### ScAlO3 (R32): adjusting biaxial strain in the (0001) plane to reach a chosen mean nearest-neighbour distance

We look for the biaxial strain in the (0001) plane that gives ScAlO3 (R32) a mean nearest-neighbour distance of 1.955 Å, to within 0.002 Å, using PET-OMAD-S+D3(BJ) in UPET. The only settings we can calculate are -2, -1, 0, +1 and +2 %.

At 0 % the calculation returns 1.945 Å.
The current value is too low. Because stretching a crystal usually moves its atoms apart, the search continues with +1 % and gets 1.954 Å.
This meets the target of 1.955 Å, so no further runs are needed.